You want to know what biaxial strain in the (100) plane brings the density of ZnAlGaO4 (Imma) to 5.20 g/cm³, give or take 0.02 g/cm³. I find out with r2SCAN in VASP. The available runs cover 0, +1.5, +3 and +4.5 %, with nothing in between.

Starting at +4.5 %, I get a value of 5.09 g/cm³. The value so far is too low. Since stretching a crystal usually lowers its density, I move to +1.5 %, which gives 5.31 g/cm³. A straight line through the last two runs reaches the target at about +3.0 %. The nearest setting available is +3 %, and it gives 5.20 g/cm³. This lies within the tolerance, so I stop the search.